### Selecting from crystals of three elements a crystal with a required density

The question in this section is which of 12 crystals of three elements has a density of 10.2 g/cm³, to within 0.2 g/cm³. The density was calculated one candidate at a time with PBE in VASP 6.6.1.

Below is a table of the candidates with their mean atomic mass, which is already known.

```
candidate  structure  mean atomic mass (u)
ZnCdO2         P-4m2                 52.45
Zr4Ni3P8       P-4m2                 52.58
CsMn2B2       I4/mmm                 52.88
Ag2SO4          Fddd                 44.54
GdCuPb      P6_3/mmc                142.67
Sc2CO          P-6m2                 29.48
NaCrF3          Cmcm                 26.40
Al6AsP5         P31m                 32.64
FePdB2        Pmc2_1                 45.97
Co2RuSi6        Immm                 43.05
YGa5N6          C2/m                 43.46
AlFe2Mo      Heusler                 58.66
```

Earlier results for crystals of three elements show that those with a higher mean atomic mass mostly have a higher density, and this was used to guide the choice of candidates.

1. For the first candidate, Co2RuSi6, the density is 5.3 g/cm³.
2. The result falls short of the target, so GdCuPb was chosen for its higher mean atomic mass (142.67 u). It gives 10.1 g/cm³.

As this falls within the tolerance, this crystal is the one sought, and no further crystals were examined.